The question is which of 10 point defects in crystals that contain carbon reaches a defect formation energy of 2.837 eV within 0.300 eV. Calculations with PBE in VASP address one candidate at a time. The table below lists the outward shift of the neighbours of every candidate, taken from earlier calculations.

```json
[
  {"candidate": "Ta8C5", "crystal structure": "R-3m", "defect": "Ta vacancy (3-fold site), cell of 25 atoms", "mean outward shift of neighbours (Å)": 0.0},
  {"candidate": "Ti2CN", "crystal structure": "R-3m", "defect": "C-on-N antisite, cell of 28 atoms", "mean outward shift of neighbours (Å)": 0.0},
  {"candidate": "Ta4Nb2CN5", "crystal structure": "Pm", "defect": "Nb vacancy (6-fold site), cell of 23 atoms", "mean outward shift of neighbours (Å)": 0.1},
  {"candidate": "Hf4C3N", "crystal structure": "Pm-3m", "defect": "C vacancy, cell of 31 atoms", "mean outward shift of neighbours (Å)": 0.1},
  {"candidate": "HfC", "crystal structure": "P6_3mc", "defect": "Hf vacancy (site 2 of 2), cell of 31 atoms", "mean outward shift of neighbours (Å)": 0.3},
  {"candidate": "Zr4C3N", "crystal structure": "Pm-3m", "defect": "C vacancy, cell of 31 atoms", "mean outward shift of neighbours (Å)": 0.1},
  {"candidate": "Si5Ge2C3", "crystal structure": "R3m", "defect": "C vacancy (site 3 of 3), cell of 29 atoms", "mean outward shift of neighbours (Å)": -0.3},
  {"candidate": "Si2GeC", "crystal structure": "Pmm2", "defect": "Ge vacancy, cell of 31 atoms", "mean outward shift of neighbours (Å)": 0.0},
  {"candidate": "ScTaC2", "crystal structure": "R-3m", "defect": "Ta-on-Sc antisite, cell of 28 atoms", "mean outward shift of neighbours (Å)": -0.1},
  {"candidate": "Si2SnC3", "crystal structure": "P3m1", "defect": "C-on-Si antisite (site 2 of 2), cell of 24 atoms", "mean outward shift of neighbours (Å)": -0.2}
]
```

Earlier results for point defects in crystals that contain carbon show that those with a larger outward shift of the neighbours mostly have a higher defect formation energy. This guides the choice of candidates.

1. Candidate 1, the Hf vacancy in HfC: defect formation energy 7.492 eV.
2. Above target. The Ta vacancy in Ta8C5, whose outward shift of the neighbours is smaller at 0.0 Å, gives 3.045 eV.

This crystal satisfies the search for 2.837 eV. Total: two runs.